# Choice of pressure for a target lattice parameter c of H2C4SN (P2_1/c)

The aim is to find the pressure at which the lattice parameter c of H2C4SN (P2_1/c) reaches 6.829 Å, within 0.060 Å. Calculations with r2SCAN+D3(BJ) in the unnamed plane-wave code are used. Results can be obtained for 0, 1.5, 3, 4.5 and 6 GPa, but not for intermediate or other settings.

A first run at 0 GPa gives 6.980 Å. The value so far is too high. Since pressure usually shortens the lattice parameters, the next setting is 1.5 GPa, which gives 6.689 Å. Settings 0 GPa and 1.5 GPa are neighbours, and their results lie on either side of the target, 6.829 Å. Neither is within tolerance, so no setting qualifies. The closest result is 6.689 Å, for 1.5 GPa, and a straight line between the two reaches the target at about 0.8 GPa.